At which share of Cl replaced by Br does the electronic permittivity of AuCl (I4_1/amd) reach 5.632, within 0.003? We answer this with PBE+D3(BJ) calculations in VASP 6.6.1. The accessible settings are restricted to 0, 25, 50, 75 and 100 %.

We begin at 100 % and obtain 5.643.

The first run, at an extreme setting, gave a value too high, so only settings on one side remain. 75 % is next and gives 5.633. This is within tolerance of the target, and no further runs are needed.